# Worked example: the strain along [100] under uniaxial stress at which SiO2 (rutile) reaches a given minimum direct gap

Worked exercise: using r2SCAN in VASP 6.6.1, determine the strain along [100] under uniaxial stress for which the minimum direct gap of SiO2 (rutile) equals 6.698 eV to within 0.010 eV. Only the settings -3, -2, -1 and 0 % can be computed. Intermediate values are not available.

We begin at -2 % and obtain 6.615 eV. Since the result is too low and its trend is not yet known, a second calculation is carried out at 0 %, giving 6.483 eV. From a linear estimate, about -3.3 % should hit the target. The closest available setting is -3 %, and its result is 6.697 eV. This is within the tolerance, so the search stops here.

Below, the runs just described are set out in the order in which they were carried out.

```
strain (%)  minimum direct gap (eV)
-2                            6.615
0                             6.483
-3                            6.697
```